# Search for the biaxial strain in the (010) plane that gives Hf2MnAl2Mo (Amm2) the wanted density

Using VASP with PBE, a series of runs for Hf2MnAl2Mo (Amm2) was made to locate the biaxial strain in the (010) plane that gives a density of 9.11 g/cm³ to within 0.02 g/cm³. At -1, 0, +1 and +2 %, and at no other setting, runs could be performed.

The search begins at -1 %, where the result is 9.39 g/cm³. The value obtained so far is too high. Since stretching a crystal usually lowers its density, the next run uses 0 %, which gives 9.27 g/cm³. From a straight line through the two most recent results, the target should be met at roughly +1.3 %. At +1 %, the nearest available setting, the result is 9.15 g/cm³. A further step in the same direction, to +2 %, gives 9.03 g/cm³. Although 9.11 g/cm³ falls between the results for the neighbouring settings +1 % and +2 %, neither comes within the tolerance. Of the two, +1 % is closer, giving 9.15 g/cm³. Interpolating linearly between them places the target at about +1.3 %.

Below, the complete set of runs described in this section is given in the sequence in which they were made.

| strain (%) | density (g/cm³) |
|---|---|
| -1 | 9.39 |
| 0 | 9.27 |
| 1 | 9.15 |
| 2 | 9.03 |